Screening crystals that contain cadmium for a given effective electron mass

This section identifies which of 11 crystals that contain cadmium reaches an effective electron mass of 0.25 mₑ to within 0.02 mₑ. Each candidate is calculated in turn with r2SCAN in the unnamed code. The following table lists the band gap of the candidates, taken from earlier calculations.

```
candidate	structure	band gap (eV)
Cd2Sn2AsP3	C2	0.6
Cd4HgTe4Se	Imm2	0.6
MgCdH3F	Amm2	2.4
ZnCdHgSe3	Imm2	0.5
Zn4CdSe2S3	R3m	1.8
Cd5TeSe3S	Imm2	0.9
Cd4PbSe5	C2/m	0.5
Mg2CdHg3O6	C2/m	1.8
CdSnO3	R32	1.2
BaCdSO	Cmcm	2.2
Cd6TeSe2S3	Cm	0.9
```

Among crystals that contain cadmium, a larger band gap mostly goes with a larger effective electron mass, according to earlier results. The search uses this trend. We start with Cd6TeSe2S3, which gives 0.12 mₑ. To raise the result, we select Zn4CdSe2S3, with a larger band gap of 1.8 eV. Its value is 0.16 mₑ. The value is too low. We therefore turn to BaCdSO, whose band gap is larger at 2.2 eV, and obtain 0.26 mₑ. This matches the target of 0.25 mₑ, so the search ends with this crystal.